We look for the thickness of a film with (10-10) faces at which InSb (wurtzite) has a minimum direct gap of 1.00 eV. A deviation of up to 0.04 eV is accepted. The calculations use r2SCAN in VASP 6.6.1. The geometries come from an earlier relaxation with PBEsol, a separate method. Calculations are available only at 4, 8, 12 and 15.9 Å.

The first run is at 12 Å. It gives 0.89 eV. The first value lies below the target. One run cannot tell which way to move. A second run at 8 Å gives 1.00 eV. This is within the tolerance of the target. The search stops here.